**Searching over the pressure for a chosen volume per atom of Ir (fcc)**

To find the pressure at which the volume per atom of Ir (fcc) comes to 13.734 Å³ (within 0.030 Å³), I ran MS2 calculations in GPAW. As for the grid, it covers 0, 5, 10 and 20 GPa and nothing in between, since no other settings could be run.

At 0 GPa, the first calculation comes out at 13.920 Å³. The value so far is too high. Since pressure lowers the volume per atom, the next setting to try is 10 GPa, which gave 13.595 Å³. Linearly, the last two runs point to about 5.7 GPa. I used 5 GPa, the nearest setting, and got 13.752 Å³. That is within tolerance of the target, so the search stops here.

For reference, this table lists every run from the steps above, in order.

| pressure (GPa) | volume per atom (Å³) |
|---|---|
| 0 | 13.920 |
| 10 | 13.595 |
| 5 | 13.752 |